**Adjustment of the minimum optical phonon frequency of ZrTiO4 (P2_12_12) by biaxial strain in the (010) plane**

The question addressed here is what biaxial strain in the (010) plane gives ZrTiO4 (P2_12_12) a minimum optical phonon frequency of 93.6 cm⁻¹, within 0.9 cm⁻¹. It is answered by a sequence of PBE calculations in VASP. Calculations are available only at the following settings: -1.5, -1, -0.5 and 0 %.

The search begins at 0 %, where the result is 79.4 cm⁻¹. At the extreme setting used first, the value was too low. This leaves only the settings on one side to be tried. The run at −1 % gives 91.6 cm⁻¹. The change went the right way but fell short of the target. The setting is therefore moved further, to −1.5 %, where the result is 96.0 cm⁻¹. Between the neighbouring settings −1.5 % and −1 % the result passes the target of 93.6 cm⁻¹, but neither setting comes within the tolerance. The setting −1 % gives the closest value, 91.6 cm⁻¹. Interpolating linearly, the target would be reached at roughly −1.23 %.